# Which of the crystals that contain platinum has the wanted mean nearest-neighbour distance

Among 14 crystals that contain platinum, I looked for one with a mean nearest-neighbour distance of 2.3487 Å, within 0.0200 Å. I calculated the mean nearest-neighbour distance with r2SCAN in VASP, one candidate at a time. Here are the candidates with their mean atomic mass, which I had before the search.

| candidate | structure | mean atomic mass (u) |
|---|---|---|
| Hf2AlPt | Pmmm | 144.8 |
| Pd3Pt2IrGe3 | Pm | 124.4 |
| PtWMo2 | Amm2 | 142.7 |
| Rb2PtH6 | Fm-3m | 41.3 |
| Al3CuPt | P3m1 | 67.9 |
| Fe3Ni7PdPt | Pmmm | 73.3 |
| CoPtSiGe | Pmn2_1 | 88.7 |
| Hf3Pt4 | I4/mmm | 188.0 |
| Pt3W2Ge | Cm | 170.9 |
| CuPtMo2 | P4mm | 112.6 |
| NiPd3Pt2Si3 | Amm2 | 94.7 |
| Pt6RhIr | P-6m2 | 183.2 |
| PdPt3Si8 | C2/m | 76.4 |
| Ni3PtSiGe | P3m1 | 78.6 |

For crystals that contain platinum, the earlier data suggest a pattern: the mean atomic mass and the mean nearest-neighbour distance mostly rise together. So when I needed a larger mean nearest-neighbour distance, I looked at candidates with a higher mean atomic mass. For the first candidate, Hf2AlPt, I obtained 2.8784 Å. Since the result was too high, the next candidate needed a lower mean atomic mass. I chose Rb2PtH6, with 41.3 u, and got 1.9547 Å. A straight line through the last two results puts the target at a mean atomic mass of about 85.4 u. Of the candidates left, CoPtSiGe comes nearest with 88.7 u, and it gave 2.3467 Å. The value is close enough to 2.3487 Å, so this crystal is the one I wanted, found after three runs.